Looking among sheets that contain hafnium for a set work function

Of 15 sheets that contain hafnium, one is sought whose work function is 4.78 eV, within 0.04 eV. Runs use PBEsol in GPAW, one candidate after another. The table lists the mean nearest-neighbour distance for each candidate, taken from earlier calculations.

```
candidate	mean nearest-neighbour distance (Å)
Zr2HfWSe8	2.60
HfTaSe4	2.60
Hf4Te5Se3	2.74
Hf2TiSe6	2.59
HfSnTe4	2.87
Hf2MoSnS8	2.48
HfTaTeSeS2	2.55
HfPbPBr	2.64
ZrHfTiSe6	2.59
ZrHfTeSe3	2.69
HfTeSe	2.72
HfNbMoS6	2.44
HfMoSe4	2.57
HfTiMoS6	2.43
Hf2VSnS8	2.46
```

Earlier results for sheets that contain hafnium show that those with a larger mean nearest-neighbour distance mostly have a smaller work function. This guides the choice here, though the rule is drawn from sheets that contain hafnium only.

The search starts with HfMoSe4, whose work function comes out at 5.67 eV. That is too high, so next comes a crystal with a larger mean nearest-neighbour distance: Hf4Te5Se3, at 2.74 Å. It gives 4.77 eV. The crystal matches the target of 4.78 eV, so no further crystals need checking.